# Search across crystals of space group P4/mmm that contain oxygen for a given density of states at the Fermi level

This workflow searches 10 crystals of space group P4/mmm that contain oxygen for a density of states at the Fermi level of 0.304 states/eV per atom, accepting results within 0.020 states/eV per atom. Each candidate is calculated in turn with PBE in the unnamed code.

Earlier calculations give the following values of volume per atom for the candidates.

| candidate | volume per atom (Å³) |
|---|---|
| Y2TiAlO6 | 11.03 |
| Sr2ZrRuO6 | 13.52 |
| Sr2ZrVO6 | 13.04 |
| SrCaNb2O6 | 13.21 |
| WSO6 | 12.41 |
| Ba2MnSnO6 | 13.36 |
| Ti2GaCuO6 | 11.38 |
| TiAlBi2O6 | 11.78 |
| Sr2NbPbO6 | 15.18 |
| Sr2ZrNbO6 | 13.96 |

Among crystals of space group P4/mmm that contain oxygen, a larger volume per atom has mostly gone with a lower density of states at the Fermi level in earlier results. The search uses this to decide which candidate to try. We begin with SrCaNb2O6, which gives 0.266 states/eV per atom. The last result is short of the target, so the search moves to Sr2ZrVO6, which has a smaller volume per atom (13.04 Å³). It returns 0.261 states/eV per atom. This goes against expectation: Sr2ZrVO6 brings the value further from the target, so factors other than the volume per atom play a part. The search proceeds. As the value falls short of the target, a crystal with a smaller volume per atom is chosen next. This is TiAlBi2O6, at 11.78 Å³, and the result is 0.308 states/eV per atom. This is the crystal the search was looking for, so it ends here.